Screening crystals of space group P-3m1 that contain nitrogen for a given elastic constant C44

Search over 16 crystals of space group P-3m1 that contain nitrogen for an elastic constant C44 of 102.71 GPa, within 3.00 GPa. Method: SevenNet-l3i5. Program: SevenNet. One candidate per run. Earlier calculations give the formation energy of each candidate:

| candidate | formation energy (eV/atom) |
|---|---|
| TiNb5N6 | -1.052 |
| Hf4Al2CN | -0.924 |
| YSc2N3 | -1.833 |
| Hf8Al4CN3 | -1.020 |
| Zr2HfN3 | -1.755 |
| Al2Mo4CN | -0.258 |
| WMoN2 | -0.313 |
| TiNb2N3 | -1.214 |
| Sc2AlN3 | -1.651 |
| Zr5TiN6 | -1.699 |
| TaNbN2 | -0.956 |
| ZrVN2 | -1.107 |
| ZrWMo2N4 | -0.565 |
| HfTi2N3 | -1.758 |
| TaW2N3 | -0.263 |
| TaAlN2 | -1.008 |

For crystals of space group P-3m1 that contain nitrogen, earlier results indicate that the elastic constant C44 is mostly lower where the formation energy is higher. The search uses this to decide which candidate to try.

Run 1 is HfTi2N3. Its elastic constant C44 comes out as 152.76 GPa. That is too high. So the next candidate has a higher formation energy: TaNbN2, with -0.956 eV/atom. It gives 162.63 GPa. The rule of thumb fails for TaNbN2. Its result lies further from the target. Other things than the formation energy matter too. Search continues. Since the value exceeds the target, Al2Mo4CN was taken next because of its higher formation energy of -0.258 eV/atom. The result is 68.17 GPa. By a straight line through the two latest results, the target lies near a formation energy of -0.513 eV/atom. ZrWMo2N4 is closest among the rest, at -0.565 eV/atom, and gives 101.26 GPa. This crystal meets the target. Done.